### AlGaPN (P3m1): matching a target density through the biaxial strain in the (0001) plane

In this example we wanted to know at which biaxial strain in the (0001) plane the density of AlGaPN (P3m1) reached 3.97 g/cm³, within 0.01 g/cm³. We answered this with PBE calculations in CP2K 2026.2. We restricted ourselves to -3, -2, -1 and 0 %, because no calculations could be carried out at any other setting.

As a starting point we chose 0 %. The result was 3.81 g/cm³. We were too low at this stage. Since stretching a crystal usually lowers its density, we moved to -1 %, on the side that should correct this. That run gave 3.86 g/cm³. We drew a straight line through the last two results. It crossed the target at about -3.2 %, so we ran the nearest available setting, -3 %, and got 3.97 g/cm³. This met the target of 3.97 g/cm³ within the tolerance, so we stopped.

Here are all of the runs from this walkthrough, listed in the order they were made.

```json
[
  {"strain (%)": 0, "density (g/cm³)": 3.81},
  {"strain (%)": -1, "density (g/cm³)": 3.86},
  {"strain (%)": -3, "density (g/cm³)": 3.97}
]
```